# Finding the strain along [010] under uniaxial stress that gives SiGe7 (Amm2) a chosen maximum zone-centre phonon frequency without LO shift

At which strain along [010] under uniaxial stress does the maximum zone-centre phonon frequency without LO shift of SiGe7 (Amm2) reach 412.8 cm⁻¹, within 0.4 cm⁻¹? Tersoff calculations in LAMMPS answer this. Runs are possible at -1, 0, +1 and +2 %, and at no other setting.

The search begins at 0 %, which gives 418.5 cm⁻¹. Since the value is too high and the direction unknown, we add a run at +2 %. It returns 412.9 cm⁻¹. This meets the target: at +2 %, the value is 412.9 cm⁻¹, close enough to 412.8 cm⁻¹ after two runs.